Calculations with PBE, performed in CP2K, are used to locate the pressure at which Cs4I3Br (Im-3m) has a lattice parameter a of 8.9219 Å, within 0.0400 Å. Within this study, a crystal can be computed at 0, 1.5, 3 and 6 GPa only.

An initial run is made at 6 GPa, and it gives 8.4245 Å.

It is well established that pressure usually shortens the lattice parameters. As the current result was too low, the setting 1.5 GPa was the sensible next choice, and it returned 8.9095 Å.

The value is acceptably close to 8.9219 Å, and no further runs are required.